Among 15 crystals that contain mercury, one is sought whose effective hole mass equals 0.821 mₑ, to within 0.030 mₑ. Candidates are calculated one after another with PBE, using VASP 6.6.1.

The minimum direct gaps of the candidates are known from previous calculations and are given below.

| candidate | structure | minimum direct gap (eV) |
|---|---|---|
| Be2Hg2SeS3 | P3m1 | 0.455 |
| MgZn3HgSe5 | R3m | 0.308 |
| Cd3HgSe2S2 | Pm | 0.247 |
| ZnHgC2O6 | R-3 | 2.381 |
| InHgAsS3 | Cc | 0.960 |
| SrHgPbSe3 | P-6 | 0.889 |
| BeCd2HgTe4 | Pm | 0.563 |
| Zn2HgPbTe4 | Cm | 1.153 |
| La4ZnHgSe8 | I-4 | 1.471 |
| Hg4GeSnSe8 | C2 | 0.319 |
| Zn7HgSe2S6 | Cm | 1.178 |
| MgHgS2 | P-4m2 | 1.078 |
| Zn5Hg3S8 | P3m1 | 0.491 |
| ZnBe5Cd3Hg3S12 | P31m | 0.809 |
| Zn2CdHg2S5 | Imm2 | 0.553 |

Prior results for crystals that contain mercury suggest that the effective hole mass is mostly larger where the minimum direct gap is larger, and the search makes use of this relation.

The search begins with MgZn3HgSe5, for which the calculation gives 0.188 mₑ. Because this value is below the target, the next calculation concerns Zn2HgPbTe4, whose minimum direct gap is larger, at 1.153 eV. It returns 0.262 mₑ. This result is too low, so a crystal with a larger minimum direct gap is taken next: La4ZnHgSe8, whose minimum direct gap is 1.471 eV. It gives 0.812 mₑ. This crystal thus satisfies the condition of the search, which ends here.